The task is to find, among 13 crystals that contain rhodium, a crystal with a maximum zone-centre phonon frequency without LO shift of 199.53 cm⁻¹, within 10.00 cm⁻¹. Each candidate is calculated in turn with PET-OMAD-S in UPET. Here are the candidates together with their known mean atomic mass.

```
candidate          mean atomic mass (u)
TaNbRh6 (P4/mmm)                    111
Al3NiPtRh (P4mm)                     73
RhSn (NiAs type)                    111
Ag4HgRh2Si (R3m)                    108
Al4CuRh (I422)                       46
TaRh (P4/mmm)                       142
RhRe (P4/mmm)                       145
NbAlRh2 (P4/mmm)                     81
LiAl2Rh (Heusler)                    41
VRh3 (Cu3Au type)                    90
AuRhGe2 (Pmn2_1)                    111
Pt6RhIr (P-6m2)                     183
TiAl8CuRh2 (Cmmm)                    44
```

We let earlier results for crystals that contain rhodium guide the choice. In those, the ones with a higher mean atomic mass mostly have a lower maximum zone-centre phonon frequency without LO shift.

Our first calculation is for RhSn, and it gives a maximum zone-centre phonon frequency without LO shift of 211.15 cm⁻¹.

Since the result is above the target, we pick a crystal with a higher mean atomic mass, namely TaRh (142 u). It gives 193.19 cm⁻¹.

That matches the target of 199.53 cm⁻¹, so this is the crystal we were looking for, found after two runs.